Which of the films that contain lithium meets the ionisation energy requirement

Goal: pick, from 13 films that contain lithium, a crystal with an ionisation energy of 7.1 eV within 0.1 eV. The ionisation energy comes from PBEsol runs in GPAW, one candidate at a time.

Earlier calculations give the band gap of each candidate, as listed below.

\begin{tabular}{lrrr}
\hline
candidate & crystal structure & film & band gap (eV) \\
\hline
KNaLi2Te2(110) & Pmma & 7.0 Å & 1.8 \\
LiGaSeS(100) & Pmn2\_1 & 7.8 Å & 2.1 \\
LiAuTe4(010) & P2/c & 4.4 Å & 0.9 \\
CsLiS(11-20) & P6\_3/mmc & 8.5 Å & 2.1 \\
LiGaSe2(110) & I-42d & 10.4 Å & 2.3 \\
LiNbS3(11-20) & R-3 & 6.1 Å & 0.9 \\
LiInS2(11-20) & R3m & 7.5 Å & 2.5 \\
CaLi4MgSi2(11-20) & R3m & 11.2 Å & 0.2 \\
Na3Li3I2Cl4(110) & P2/m & 3.5 Å & 3.8 \\
LiBr(10-10) & wurtzite & 10.7 Å & 4.9 \\
LiAg2Br3(010) & Cmmm & 8.4 Å & 0.8 \\
LiZn2AgP2(110) & – & 8 Å, Ag at the surface & 0.4 \\
Na2Li2TeSe(11-20) & R3m & 11.8 Å & 2.2 \\
\hline
\end{tabular}

The choice draws on earlier results for films that contain lithium: where the band gap is larger, the ionisation energy is mostly higher as well.

The first calculation, for KNaLi2Te2(110), returns an ionisation energy of 4.5 eV. That is too low, so the next candidate has a larger band gap: LiBr(10-10), at 4.9 eV. It gives 7.1 eV. That result matches the target within the tolerance, and this crystal is the one the search looks for.